Searching crystals of space group Fm-3m that contain oxygen for a given lattice parameter a

Among 8 crystals of space group Fm-3m that contain oxygen, the search looks for one with a lattice parameter a of 8.064 Å (within 0.010 Å). Each candidate is calculated separately with WC in SIESTA 5.4.2. For every candidate, the mean atomic mass is already known. It is given in the following table.

```json
[
  {"candidate": "BaSrZr2O6", "mean atomic mass (u)": 50},
  {"candidate": "BaSrHf2O6", "mean atomic mass (u)": 68},
  {"candidate": "Ca2TiPbO6", "mean atomic mass (u)": 43},
  {"candidate": "BaSrTi2O6", "mean atomic mass (u)": 42},
  {"candidate": "Ba2ZrTiO6", "mean atomic mass (u)": 51},
  {"candidate": "BaCaZr2O6", "mean atomic mass (u)": 46},
  {"candidate": "Sr2ZrSnO6", "mean atomic mass (u)": 48},
  {"candidate": "BaCaHf2O6", "mean atomic mass (u)": 63}
]
```

Among crystals of space group Fm-3m that contain oxygen, earlier results suggest that a higher mean atomic mass mostly goes with a larger lattice parameter a. The search uses this to choose the next candidate.

The search begins with BaCaZr2O6, which gives 8.301 Å.

Too high, so the next choice is BaSrTi2O6, whose mean atomic mass is lower (42 u). The result is 7.888 Å.

Drawing a straight line through the last two points gives a mean atomic mass of roughly 44 u for the target, and the nearest remaining candidate, Ca2TiPbO6 (43 u), yields 8.062 Å.

With this result the search is complete. It took three runs in total.